Matching a set value of density of states near the Fermi level in a screen of crystals of space group C2/m that contain carbon

Among 8 crystals of space group C2/m that contain carbon, one with a density of states near the Fermi level of 0.347 states/eV per atom, within 0.005 states/eV per atom, was sought. The density of states near the Fermi level was calculated for one candidate at a time with FLEUR at the PBEsol level. Prior to these calculations, the structures were relaxed with r2SCAN.

The mean atomic mass was available for every candidate in advance and is tabulated below.

<table>
<tr><th>candidate</th><th>mean atomic mass (u)</th></tr>
<tr><td>HfTa3C4</td><td>96.17</td></tr>
<tr><td>ZrTa3C4</td><td>85.26</td></tr>
<tr><td>Ta3W2C5</td><td>97.06</td></tr>
<tr><td>Cr2Mo2C3</td><td>47.42</td></tr>
<tr><td>TiNb4CN4</td><td>48.75</td></tr>
<tr><td>HfTiNb2C4</td><td>57.53</td></tr>
<tr><td>Ta3Nb2C5</td><td>78.87</td></tr>
<tr><td>HfNb2MoC4</td><td>63.54</td></tr>
</table>

Since, for crystals of space group C2/m that contain carbon, a higher mean atomic mass has mostly been accompanied by a lower density of states near the Fermi level in earlier results, candidates are chosen with this in view.

HfTa3C4 was calculated first, yielding a density of states near the Fermi level of 0.294 states/eV per atom. The value falls short of the target. Accordingly, Ta3Nb2C5, whose mean atomic mass is lower at 78.87 u, was calculated next and yielded 0.348 states/eV per atom. This crystal is therefore the one that was sought, and the search is ended.